Among 8 films that contain aluminium, the workflow searches for one with an electron affinity of 3.740 eV within 0.030 eV. The electron affinity is obtained from r2SCAN+D3(BJ) calculations in VASP, one candidate at a time. Before these calculations, the structures had been relaxed with a different method, PBE. Previous calculations have determined the band gap of each candidate. These values are collected in the table below.

\begin{tabular}{lrrr}
\hline
candidate & crystal structure & film & band gap (eV) \\
\hline
AlCuS2(110) & I-42d & 9.4 Å & 1.726 \\
Al3AsP2(100) & I-4m2 & 9.9 Å & 1.212 \\
Al2TeC(11-20) & R3m & 11.0 Å & 0.878 \\
Al2O3(0001) & R-3c & 17.5 Å & 5.582 \\
Al2GaAs2N(100) & Imm2 & 5.7 Å & 0.913 \\
Al4SbAsP2(11-20) & R3m & 8.1 Å & 1.172 \\
Al2Ga3P5(11-20) & R3m & 7.8 Å & 1.607 \\
Al2AsP(11-20) & P3m1 & 7.9 Å & 2.132 \\
\hline
\end{tabular}

Earlier results for films that contain aluminium show that those with a larger band gap mostly have a smaller electron affinity. The next candidate is chosen with this in mind.

The first crystal to be calculated is Al3AsP2(100), and the result is 4.587 eV. Because the value is too high, the search turns to Al2AsP(11-20), which has a larger band gap (2.132 eV). The calculation gives 3.813 eV. The result is above the target. The search therefore moves to a crystal with a larger band gap, Al2O3(0001) (5.582 eV), which gives 1.312 eV. The search ends here without a match. Judging by the results so far and the rule that guided the search, the wanted crystal should have a band gap between 2.132 eV and 5.582 eV, yet none of the untried candidates falls in that range. The closest result came from Al2AsP(11-20), at 3.813 eV.